### Screening crystals that contain platinum for a chosen volume per atom

There are 10 crystals that contain platinum to choose from. We want a volume per atom of 16.44 Å³, with a tolerance of 0.20 Å³. MACE 0.3.16 computes one candidate at a time with MACE-MPA-0.

We already know the mean atomic mass of every candidate. The table lists these values.

\begin{tabular}{lr}
\hline
candidate & mean atomic mass (u) \\
\hline
LiFePt2 (P4/mmm) & 113.24 \\
Pt4SiGe3 (Pm) & 128.29 \\
ScNi4Pt (Cmmm) & 79.13 \\
Au3Pt2 (R-3m) & 196.21 \\
AgPt (NiAs type) & 151.48 \\
AgPtMo2 (Pmm2) & 123.71 \\
MnFeNi5Pt (Imma) & 74.92 \\
Hf2GaPt (Pmmm) & 155.45 \\
CoPtSi (P6\_3/mmc) & 94.03 \\
CdAu2Pt2Ge (P-6m2) & 161.52 \\
\hline
\end{tabular}

We limit the rule to crystals that contain platinum. For these, earlier results show that a higher mean atomic mass mostly means a larger volume per atom. The next candidate is chosen accordingly.

We start with CoPtSi. The result is 12.69 Å³. This is too low. So a crystal with a higher mean atomic mass comes next. That is CdAu2Pt2Ge, with a mean atomic mass of 161.52 u. It gives 17.56 Å³. A straight line through the last two results puts the target at a mean atomic mass of about 146.00 u. Among those left, AgPt comes nearest, at 151.48 u. It gives 16.44 Å³. This matches the target of 16.44 Å³. The crystal sought is found after three runs.